**Searching crystals that contain yttrium for a chosen band gap**

The search ran over 12 crystals that contain yttrium, looking for a band gap of 1.985 eV within 0.080 eV. Candidates were calculated one after another with PBEsol in VASP.

Here is the mean nearest-neighbour distance for each candidate, as known from earlier calculations.

```
candidate     structure  mean nearest-neighbour distance (Å)
YGaO3              P3m1                                 2.00
KY2AgO4            C2/m                                 2.35
YAl2BN4              Pm                                 1.71
YPtBi      half-Heusler                                 2.88
YAlSe3             R-3c                                 2.57
YAl2GaN4           P3m1                                 1.95
YAuS2              P3m1                                 2.55
YScIn2N4             Pm                                 2.30
GdYSb2             R-3m                                 3.07
YMg2SbC          P4/mmm                                 2.44
YAl7N8           P4/mmm                                 1.98
Y2HfNb             Pmm2                                 3.03
```

We relied on a trend from earlier results for crystals that contain yttrium: a larger mean nearest-neighbour distance mostly came with a smaller band gap. We picked YScIn2N4 to start with, and it came out at 1.181 eV. With the result below the target, we chose YAl7N8, which had a smaller mean nearest-neighbour distance at 1.98 Å, and got 0.270 eV. For YAl7N8 the value went the wrong way, which showed that mean nearest-neighbour distance did not tell the whole story. The search continued. To bring the value up, the next pick had a smaller mean nearest-neighbour distance. It was YAl2BN4, whose mean nearest-neighbour distance was 1.71 Å, and the result was 1.963 eV. So this was the crystal we had been looking for.